## Finding the biaxial strain in the (001) plane that gives BAs (zinc blende) a target in-plane stress

At which biaxial strain in the (001) plane does the in-plane stress of BAs (zinc blende) reach −8.654 GPa, within 0.800 GPa? We answer this with GFN1-xTB calculations in tblite. The available settings are -2.4, -1.2, +1.2 and +2.4 %. No other settings can be run.

First run: +1.2 %, giving 3.712 GPa. The value so far is too high. Since more stretching needs more tensile stress, the next setting is −1.2 %. It gives −4.064 GPa. From a straight line through the last two points, the target lies at about −2.6 %. The run at −2.4 % gives −8.546 GPa. That is close enough to −8.654 GPa. No further runs are needed.